For RbAu (CsCl type), we want the biaxial strain in the (001) plane at which its mean nearest-neighbour distance equals 3.491 Å within 0.002 Å. Runs with PBEsol in GPAW settle this. Only the settings -4.5, -3, -1.5 and 0 % were available for the calculations.

Starting with -3 %, we get 3.459 Å.

The value so far is too low. Since stretching a crystal usually moves its atoms apart, the next setting should lie on the side that corrects this, so we try -1.5 %, which gives 3.474 Å.

A linear estimate from the last two runs puts the target near +0.2 %, so we run at 0 %, the closest setting available, and get 3.490 Å.

Since the result now agrees with the target within the tolerance, no further runs are needed.